For GaIn3Se3S (P3m1), which biaxial strain in the (0001) plane brings the in-plane stress to 0.97 GPa, within 0.20 GPa? Each trial is a PBE+D3(BJ) calculation in Quantum ESPRESSO 7.5. The available settings are -2.4, -1.2, +1.2 and +2.4 %. There are no runs at any other setting.

The first calculation, at −1.2 %, yields −1.07 GPa. The value so far is too low. Since more stretching needs more tensile stress, the next setting to try is +2.4 %, on the side that this points to. It gives 1.84 GPa.

A straight line through the last two runs reaches the target at about +1.3 %. The nearest available setting is +1.2 %, which gives 0.98 GPa. That is close enough to 0.97 GPa, within the tolerance, so the search ends after three runs.

All runs so far, in the sequence in which they were made, are collected below.

| strain (%) | in-plane stress (GPa) |
|---|---|
| −1.2 | −1.07 |
| 2.4 | 1.84 |
| 1.2 | 0.98 |